Tuning the density of CaTe (NiAs type) through the share of Ca replaced by Zn

To find the share of Ca replaced by Zn that gives CaTe (NiAs type) a density of 5.7 g/cm³ (within 0.2 g/cm³), I ran UPET 0.3.1 with PET-OMat-S at several settings. The calculations can only be done at 0, 33.3, 50, 83.3 and 100 %, so those are the values to pick from.

The starting point was 0 %, which gave 4.2 g/cm³. Since the first setting sits at the edge of the range and fell short, only one direction is open. I ran 33.3 % next. The result is 4.8 g/cm³. A linear estimate from the last two runs puts the target near 83 %. I used 83.3 %, the closest setting available. The result was 6.1 g/cm³. The runs at 33.3 % and 83.3 % bracket the target. Next was 50 %, in between. That gave 5.1 g/cm³. I could not reach 5.7 g/cm³. The neighbouring settings 50 % and 83.3 % bracket it, but both results are outside the tolerance. 83.3 % is closest, with 6.1 g/cm³. A straight line between them crosses the target near 70 %.